## On the thickness of a film with (110) faces required for a given electron affinity of CdTe (zinc blende)

For CdTe (zinc blende), the thickness of a film with (110) faces is sought at which the electron affinity comes to 3.93 eV, within 0.02 eV. Each run is a calculation with PBEsol in the unnamed code. The set of settings at which calculations were possible is limited to 6.9, 11.5, 16.1 and 20.6 Å.

At 16.1 Å, the initial run yields 4.10 eV.

The value lies above the target. To establish the direction in which to proceed, a second run is made at 11.5 Å, with the result 3.94 eV.

The result is therefore within the tolerance, and the search concludes.